Among 10 films that contain gallium, the aim is to find one whose electron affinity is 3.13 eV, within 0.05 eV. Each candidate is calculated in turn with PBE0@PBE using GPAW. Structural relaxation was done beforehand with PBE, a different method from that of the calculations themselves. The candidates and their band gap, as found in earlier calculations, are as follows.

| candidate | crystal structure | film | band gap (eV) |
|---|---|---|---|
| GaAlN2(11-20) | P3m1 | 6.3 Å | 4.128 |
| AlGa4P5(100) | Imm2 | 5.8 Å | 1.802 |
| Ga5Sb3As2(110) | – | 11 Å, As at the surface | 1.512 |
| NaGaSe2(101) | I4/mcm | 4.9 Å | 3.438 |
| GaAs(110) | zinc blende | 4.1 Å | 2.845 |
| Ga5Sb3P2(110) | – | 11 Å, P at the surface | 1.300 |
| TaGaC2(11-20) | R3m | 5.2 Å | 1.431 |
| GaAlAs2(100) | C2 | 8.1 Å | 2.397 |
| Al6Ga4As5P5(100) | – | 8 Å, P at the surface | 2.565 |
| Na2LiGaAs2(110) | Cmce | 13.9 Å | 1.956 |

For films that contain gallium, earlier results suggest that the electron affinity is mostly smaller where the band gap is larger. The choice of candidates follows this trend.

The first candidate is TaGaC2(11-20), with an electron affinity of 3.21 eV.

That is too high, so a crystal with a larger band gap comes next: AlGa4P5(100), whose band gap is 1.802 eV. It gives 4.47 eV.

With AlGa4P5(100), the value moved the wrong way despite the rule of thumb, showing that the band gap alone does not decide the outcome. The search continues from here. Since the value is too high, the search turns to a larger band gap, choosing NaGaSe2(101) (3.438 eV). It gives 1.97 eV.

A linear estimate places the target at a band gap of about 2.679 eV. The nearest candidate still available is Al6Ga4As5P5(100), with 2.565 eV, and its result is 3.59 eV.

On a straight line through the two latest results, the target corresponds to a band gap near 2.813 eV. Next is GaAs(110), the closest of those left at 2.845 eV. It gives 3.14 eV.

That matches the target of 3.13 eV, and the search stops with this crystal.